Screening of crystals of space group Pnma for a prescribed shear modulus

The search covers 11 crystals of space group Pnma, with a target shear modulus of 143 GPa and a tolerance of 5 GPa. Calculations are made with PET-OMat-S in UPET, one candidate at a time.

The table below lists the volume per atom of every candidate, as obtained in earlier calculations.

| candidate | volume per atom (Å³) |
|---|---|
| NiGe | 13.64 |
| NaAgSe | 21.98 |
| BaHfTe3 | 34.84 |
| ZnBiS | 27.70 |
| AgPSe | 23.41 |
| MnCoB | 9.08 |
| ZnAsS | 22.70 |
| ThP2 | 21.71 |
| NiSi | 12.12 |
| CoReP | 11.92 |
| NiReP | 12.11 |

For crystals of space group Pnma, earlier calculations indicate that the shear modulus is mostly lower where the volume per atom is larger. Candidates are selected with this in mind.

First, MnCoB is calculated. Its shear modulus is 154 GPa. The result is too high. CoReP, whose volume per atom is larger at 11.92 Å³, follows and gives 143 GPa. This crystal is therefore the one that was sought, and the search ends.